The goal is the share of Se replaced by S that brings the mean nearest-neighbour distance of Bi4TeSe5 (C2/m) to 2.847 Å, with a tolerance of 0.006 Å. The runs use PET-OMat-S+D3(BJ) in UPET. Our setup supports runs at 0, 40, 60, 80 and 100 % only.

We start at 100 % and obtain 2.801 Å. An extreme setting gives the first value, and that value is too low. The search therefore continues on the one remaining side with 60 %, which returns 2.851 Å. The result matches the target of 2.847 Å within the tolerance, and the search stops after two runs. An interpolation between the runs places a value of exactly 2.847 Å near 63.2 %.